**Selecting one of the crystals of space group Pm by its mean nearest-neighbour distance**

The problem is to find which of 15 crystals of space group Pm has a mean nearest-neighbour distance of 2.780 Å, within 0.030 Å. The mean nearest-neighbour distance is calculated with PET-MAD-S 1.6 in UPET, for one candidate at a time. For all candidates, the mean atomic mass is known in advance. The values are as follows.

```
candidate     mean atomic mass (u)
Pt3IrSi2Ge2                  122.4
Si7C                          26.1
AlGa3In4AsN7                  54.3
InCuAg5Sn                    104.6
AlInSbAs                      84.6
Cd8Se3S5                      81.0
Sc2GaN3                       33.6
Si2GeSnC4                     36.9
MgCu3SeS3                     48.8
Cs3RbBa4I12                  127.8
MgCd3SeS3                     67.1
Al2In2SbAs3                   78.8
CoNi3Si4                      43.4
AlIn4SbAsP3                   77.6
CdSnPbS3                      89.1
```

Earlier results for crystals of space group Pm show that those with a higher mean atomic mass mostly have a larger mean nearest-neighbour distance as well. This guides the choice of the next candidate. The search starts at Si2GeSnC4, whose calculated mean nearest-neighbour distance is 1.927 Å. Too low a value calls for a higher mean atomic mass. The next candidate is InCuAg5Sn, at 104.6 u, and it yields 2.875 Å. The last two results suggest, on a straight line, a mean atomic mass of about 97.8 u. We therefore calculate CdSnPbS3, whose mean atomic mass of 89.1 u is the closest remaining, and obtain 2.660 Å. Let us summarize the search. Following its rule and the results gathered, one expects the desired crystal to have a mean atomic mass no lower than 89.1 u and no higher than 104.6 u. Inspection of the remaining candidates shows that none has a mean atomic mass in this interval, so the search yields no crystal. For comparison, InCuAg5Sn gave the closest value, 2.875 Å, over the three runs carried out.